For SiO2 (rutile), the strain along [110] under uniaxial stress giving a minimum direct gap of 7.51 eV (within 0.01 eV) is determined by HSE06@PBE calculations in GPAW. The crystal structures were relaxed beforehand with PBEsol. Calculations are available only at -3.6, -2.4, -1.2 and 0 %.

At -1.2 %, the first run yields 7.63 eV.

The result exceeds the target, but one run cannot show the direction. A second run, at 0 %, yields 7.51 eV.

This lies within the tolerance, and the search is complete.